### The density of crystals of space group R-3 that contain oxygen and the choice of a candidate

Among 17 crystals of space group R-3 that contain oxygen, one with a density of 6.89 g/cm³ to within 0.10 g/cm³ is sought. Each candidate in turn is calculated with r2SCAN+rVV10 in VASP. The mean atomic mass of each candidate is already known and is listed below.

```
candidate  mean atomic mass (u)
Mn3TeO6                    38.8
Ge2O3                      38.7
TiGeO3                     33.7
Li2SbPO6                   26.3
Li2VSbO6                   28.3
HfSnO3                     69.0
Mn3MoO6                    35.7
CaTiO3                     27.2
Sn2O3                      57.1
Zr3SnO8                    43.4
Na2NbSbO6                  35.7
CaSnO3                     41.4
La2AlGaO6                  47.1
ZrSn3O8                    47.9
CaMgC2O6                   18.4
La2MgBiO6                  60.7
MgSiO3                     20.1
```

Earlier results for crystals of space group R-3 that contain oxygen show that those with a higher mean atomic mass mostly have a higher density. This relation guides the choice among the candidates.

The calculation for the first candidate, Sn2O3, yields 5.66 g/cm³.

Since the value is too low, HfSnO3 is chosen next for its higher mean atomic mass of 69.0 u. It yields 6.80 g/cm³.

This crystal meets the target, and the search ends after two runs.